## A search by substitution energy among zinc-doped crystals

Target: a substitution energy of 2.373 eV, within 0.100 eV. Candidates: 13 zinc-doped crystals. Method: SevenNet-l3i5 in SevenNet 0.13.0, one calculation at a time. We start from known values. Earlier calculations give the following distance to the site's neighbours for the candidates:

```
candidate	crystal structure	defect	mean distance to neighbours (Å)
Sc2InN3	P-3m1	Zn-doped, cell of 36 atoms	2.299
Co2NiRuSi8	P4/mmm	Zn-doped, cell of 24 atoms	2.540
LiCl	rock salt	Zn-doped, cell of 54 atoms	2.496
Li	hcp	Zn-doped, cell of 36 atoms	2.916
ScInSi2O7	C2	Zn-doped, cell of 44 atoms	2.199
Al2Ga3Sb5	R3m	Zn-doped, cell of 30 atoms	2.667
AlIn5As6	Cm	Zn-doped, cell of 24 atoms	2.504
Al2Ni12BiSb	Fmm2	Zn-doped, cell of 32 atoms	2.579
CdS	rock salt	Zn-doped, cell of 32 atoms	2.716
Al2GaAsP2	P3m1	Zn-doped, cell of 24 atoms	2.426
MgAlGaO4	Imma	Zn-doped, cell of 28 atoms	1.989
LaYAlGaO6	R3	Zn-doped, cell of 40 atoms	2.068
Al3GaO6	R3	Zn-doped, cell of 40 atoms	2.118
```

Among zinc-doped crystals, earlier results link the two properties. When the distance to the site's neighbours is larger, the substitution energy is mostly lower. The choice follows this. The search begins with Zn-doped CdS, whose substitution energy is 0.072 eV. The result is below the target. So the next pick is Zn-doped Sc2InN3, with a smaller distance to the site's neighbours of 2.299 Å. It gives 0.244 eV. The last result is too low. So a crystal with a smaller distance to the site's neighbours is next: Zn-doped MgAlGaO4, with 1.989 Å. It gives 2.430 eV. That is close enough to 2.373 eV. This crystal is the answer.